### Locating a required density among crystals of space group P-31m

Target: a density of 5.93 g/cm³ ± 0.40 g/cm³. Candidates: 11 crystals of space group P-31m. Method: PBE, the unnamed code, one candidate per run. The mean atomic mass of each candidate is already known and is listed below.

| candidate | mean atomic mass (u) |
|---|---|
| PdPt2S6 | 76.55 |
| NbMo2Te6 | 116.71 |
| Si5As3 | 45.65 |
| PC5 | 15.17 |
| Hf2SnSe6 | 105.50 |
| HfSn2S6 | 67.59 |
| NaP3 | 28.98 |
| Be6S | 12.30 |
| Hf2SnTe6 | 137.92 |
| Hf2O | 124.33 |
| Ta2N | 125.30 |

For crystals of space group P-31m, previous results show that the density is mostly higher where the mean atomic mass is higher. The next candidate is chosen with this in mind.

The search starts with Ta2N, which gives 15.45 g/cm³. Too high. Moving to a lower mean atomic mass, the search takes NaP3, whose mean atomic mass is 28.98 u, and obtains 2.14 g/cm³. A straight line through the last two results puts the target at a mean atomic mass of about 56.41 u. Of the remaining candidates, Si5As3 (45.65 u) comes nearest, and it gives 3.40 g/cm³. On a linear estimate the target corresponds to a mean atomic mass of about 79.12 u. Among those left, PdPt2S6 lies closest with 76.55 u. Its result is 5.47 g/cm³. Too low. Moving to a higher mean atomic mass, the search takes Hf2SnSe6, whose mean atomic mass is 105.50 u, and obtains 5.78 g/cm³. That identifies the crystal in question, and the search stops here.